Which of 9 crystals of space group P4/mmm has a shear modulus of 28 GPa, within 3 GPa? To answer this, PBEsol calculations in VASP 6.6.1 were run for one candidate at a time. The table below records the mean nearest-neighbour distance of each candidate, taken from earlier calculations.

```
candidate	mean nearest-neighbour distance (Å)
CsKBr2	3.47
FeCoO2	2.09
Ca2TeSe	3.05
Zr2NiAg	2.79
Sr2TaAlO6	2.08
FeNiPd2	2.62
NbV	2.68
Tl2IBr	3.37
TiAl2Ag	2.78
```

Earlier results for crystals of space group P4/mmm showed that those with a larger mean nearest-neighbour distance mostly had a lower shear modulus. This trend guided the choice of candidates.

For FeNiPd2, the first candidate, the result was 87 GPa. Since the value exceeded the target, Tl2IBr was chosen for its larger mean nearest-neighbour distance of 3.37 Å. Its result was 7 GPa. From the last two points, a straight line gave about 3.17 Å for the mean nearest-neighbour distance at the target. Ca2TeSe, with 3.05 Å, was nearest among those left and gave 29 GPa. With this result inside the tolerance, the crystal was identified and no further candidates were examined. The search used three runs.